Which biaxial strain in the (001) plane gives Re2MoO9 (P4/mmm) the wanted mean nearest-neighbour distance

Question: at which biaxial strain in the (001) plane does the mean nearest-neighbour distance of Re2MoO9 (P4/mmm) reach 1.8716 Å, within 0.0020 Å? Answered by calculations with PBE in SIESTA 5.4.2. Runs can be set up at -1.2, 0, +1.2 and +2.4 %. Intermediate settings are not possible.

First run at 0 %: 1.8850 Å. Current value: too high. Since stretching a crystal usually moves its atoms apart, the next setting is -1.2 %. Result: 1.8730 Å. The target was 1.8716 Å, and this result is within tolerance. Done.